Screening of crystals that contain cadmium for elastic constant C44

Which of 8 crystals that contain cadmium has an elastic constant C44 of 12 GPa, within 1 GPa? The elastic constant C44 is calculated for one candidate at a time with rev-vdW-DF2 in CP2K. From earlier calculations, the candidates have the following formation energies.

```
candidate          formation energy (eV/atom)
Cd2Bi2Se5 (P-3m1)                       -0.46
Cd5Te4Se (I4/mmm)                       -0.39
ScCd (CsCl type)                        -0.31
Cd2TeS (P4/mmm)                         -0.38
ZnCd3Se3S (R3m)                         -0.65
ZnCd3Te4 (P3m1)                         -0.49
CdBi4Te7 (P-3m1)                        -0.28
TaCdSe2 (P-6m2)                         -0.60
```

Earlier results for crystals that contain cadmium show that those with a higher formation energy mostly have a higher elastic constant C44, which guides the choice of candidates.

Calculation begins with Cd2Bi2Se5, whose elastic constant C44 is 24 GPa. Too high, so the search turns to a lower formation energy, choosing TaCdSe2 (-0.60 eV/atom), which gives 5 GPa. Too low, so the search turns to a higher formation energy, choosing ZnCd3Te4 (-0.49 eV/atom), which gives 12 GPa. This meets the target of 12 GPa within the tolerance, so the crystal is the one looked for.